## Search over share of S replaced by Se for a target density in ZnS (zinc blende)

We search for the share of S replaced by Se at which the density of ZnS (zinc blende) reaches 4.74 g/cm³ within 0.06 g/cm³, using PET-MAD-S 1.6 calculations in UPET 0.3.1. The available settings are limited to 0, 25, 50 and 100 %.

The search begins at 25 %, which gives 4.45 g/cm³. This is too low, and a single run does not show which way to go, so we add a run at 50 %. It gives 4.75 g/cm³. This satisfies the tolerance, and the search concludes.